### Screening hafnium vacancies by defect formation energy

Which of 10 hafnium vacancies has a defect formation energy of 6.171 eV, within 0.500 eV? We calculate the defect formation energy for one candidate at a time, using MACE-MPA-0 in MACE. The table below lists the maximum shift of a host atom of each candidate. These values come from earlier calculations.

| candidate | crystal structure | defect | max. shift of a host atom (Å) |
|---|---|---|---|
| HfWN2 | P-6m2 | Hf vacancy, cell of 35 atoms | 0.09 |
| ZrHf3O8 | P-4m2 | Hf vacancy (site 2 of 2), cell of 47 atoms | 0.36 |
| HfTiCN | R3m | Hf vacancy, cell of 27 atoms | 0.10 |
| Zr3Hf2TiN6 | P3m1 | Hf vacancy (site 2 of 2), cell of 47 atoms | 0.10 |
| Zr2HfTiN2 | Amm2 | Hf vacancy, cell of 23 atoms | 0.18 |
| HfTaC2 | R-3m | Hf vacancy, cell of 27 atoms | 0.08 |
| HfNbC2 | P4/mmm | Hf vacancy, cell of 31 atoms | 0.06 |
| HfSO | P2_13 | Hf vacancy, cell of 23 atoms | 0.22 |
| Zr2Hf2C3N | R-3m | Hf vacancy, cell of 31 atoms | 0.13 |
| HfZn2SnO6 | R3 | Hf vacancy, cell of 39 atoms | 0.52 |

Earlier results for hafnium vacancies show a trend. Those with a larger maximum shift of a host atom mostly have a higher defect formation energy. I used this to choose the next candidate.

The first candidate is the Hf vacancy in HfTiCN. Its defect formation energy comes out as 5.194 eV. That value is too low. We move to a larger maximum shift of a host atom and take the Hf vacancy in Zr2Hf2C3N, whose maximum shift of a host atom is 0.13 Å. The result is 6.216 eV. This is within the tolerance of the target. So this is the crystal we were looking for.